Question: which of 10 crystals that contain tin has a band gap of 4.277 eV, within 0.200 eV? The band gap is calculated for one candidate at a time with MS2 in VASP 6.6.1. Before these calculations, all structures were relaxed using PBEsol.

The mean atomic mass of every candidate is already known and is listed below.

```
candidate	mean atomic mass (u)
CuAu3Sn4 (Pmma)	141
HfSnO4 (P4/mmm)	60
Si3Ge9Sn4 (P3m1)	76
Sn4TeSe2S5 (Cm)	77
Ag3Sn (Pmmn)	111
Si3SnO8 (P2)	28
Hf3SnO8 (P3m1)	65
Hg4SnSe5 (I4/mmm)	132
SnO2 (rutile)	50
GeSn2C (Pmm2)	81
```

Guided by earlier results for crystals that contain tin, where a higher mean atomic mass mostly came with a smaller band gap, the search picks candidates accordingly.

First up is Hg4SnSe5, at 0.000 eV. The value is below target. A lower mean atomic mass should help, so SnO2 (mean atomic mass 50 u) was run next and gives 1.300 eV. That is too low, so a crystal with a lower mean atomic mass is next: Si3SnO8, with a mean atomic mass of 28 u. It gives 4.215 eV. Since this crystal fits, the search stops after three runs.